So for WMoS4 (single layer), we're looking for the biaxial strain in its plane where the electron affinity comes out at 3.993 eV, within 0.020 eV. The runs are PBE, done in VASP. The choices are -1.5, -0.75, 0, +0.75 and +1.5 %. Those are the only settings we can run.

First run: 0 %. Result: 4.098 eV.

That's too high. One run doesn't tell us which way to go. So we try -0.75 % next. It gives 3.993 eV.

That is close enough to 3.993 eV. The search is done after two runs.